The task is to find, among 11 crystals of two elements, one whose elastic constant C44 is 30.9 GPa within 5.0 GPa. Candidates are calculated one by one with PBEsol, using GPAW 26.7.0. Earlier calculations give the mean nearest-neighbour distance of each candidate, as listed in the following table.

```
candidate,mean nearest-neighbour distance (Å)
PbO (rock salt),2.588
MgTe (zinc blende),2.787
Li3Mg (Fm-3m),2.969
AgMo (P4/mmm),2.642
Ge3C (P-6m2),2.114
NaLi3 (Fm-3m),3.166
SrMg (CsCl type),3.580
AlNi3 (Cu3Au type),2.491
HfH2 (I4/mmm),2.032
AlIr (CsCl type),2.592
InAs (Pa-3),2.620
```

Among crystals of two elements, a larger mean nearest-neighbour distance has mostly gone together with a lower elastic constant C44 in earlier results, and the search makes use of this.

A first calculation, for AlNi3, yields an elastic constant C44 of 147.4 GPa.

The result lies above the target. The next candidate therefore has a larger mean nearest-neighbour distance, namely SrMg at 3.580 Å, and gives 20.8 GPa.

Since the value falls short of the target, the search moves to NaLi3, whose mean nearest-neighbour distance of 3.166 Å is smaller. Its result is 9.1 GPa.

Here the rule of thumb fails, as the value for NaLi3 has moved away from the target. Other factors besides the mean nearest-neighbour distance must play a part, and further candidates are needed. Being too low, the value points to a smaller mean nearest-neighbour distance. Accordingly, Li3Mg (2.969 Å) is calculated next, giving 15.4 GPa.

A straight line through the last two results puts the target at a mean nearest-neighbour distance of about 2.484 Å. Of the crystals left, PbO comes nearest, at 2.588 Å, and gives 28.5 GPa.

This crystal is the one sought, and the search ends after five runs.